Calculations with PBEsol, performed in VASP, are used to find the thickness of a film with (010) faces that brings the mean nearest-neighbour distance of Ni2Pd3PtSi3 (Amm2) to 2.336 Å within 0.002 Å. The settings accessible to the calculations are restricted to 5.3, 10.6, 15.9 and 21.2 Å.

The first calculation, at 5.3 Å, gives 2.311 Å.

Since the value at the extreme setting used first was too low, the search was continued on the only remaining side, with 10.6 Å. A value of 2.335 Å was obtained. At 10.6 Å, the value of 2.335 Å meets the target of 2.336 Å, after two runs in total.